Finding the biaxial strain in the (0001) plane that gives MoSe2 (P6_3/mmc) the wanted band gap

At which biaxial strain in the (0001) plane does the band gap of MoSe2 (P6_3/mmc) reach 0.787 eV, within 0.004 eV? We answer this with calculations using PBE+D3(BJ) in VASP. Only the settings -3, -2, -1 and 0 % can be used for the runs, so we have to pick from this list.

The first run, at 0 %, gives 0.730 eV. Here is what we know so far: the first run used the end of the range, and its value is too low. The remaining settings all lie on one side of it. Trying -1 % next, we get 0.758 eV. A straight line through the last two runs reaches the target at about -2.0 %. The nearest setting available is -2 %, and it gives 0.788 eV. That is close enough to the target of 0.787 eV, so the search stops here after three runs.

The runs described so far are gathered in the table below, from first to last.

| strain (%) | band gap (eV) |
|---|---|
| 0 | 0.730 |
| -1 | 0.758 |
| -2 | 0.788 |